This section finds the pressure that gives Al2Ga6Te3Se3S2 (Pm) a change in volume per atom of -8.83 %. The tolerance is 0.50 %. r2SCAN+D3(BJ) calculations in GPAW 26.7.0 are used. Calculations can be done at 1.5, 3, 4.5 and 6 GPa only.

The search begins at 4.5 GPa, which gives -10.22 %. The result falls short of the target. With one point the direction is unknown, so we try 1.5 GPa, which gives -4.55 %. The target is bracketed by 1.5 GPa and 4.5 GPa. A run at 3 GPa, in between, gives -7.71 %. The results for 3 GPa and 4.5 GPa lie on either side of -8.83 %. The two settings are neighbours, and both results miss the tolerance. 3 GPa is the closest, with -7.71 %. A straight line between the results reaches the target at roughly 3.7 GPa.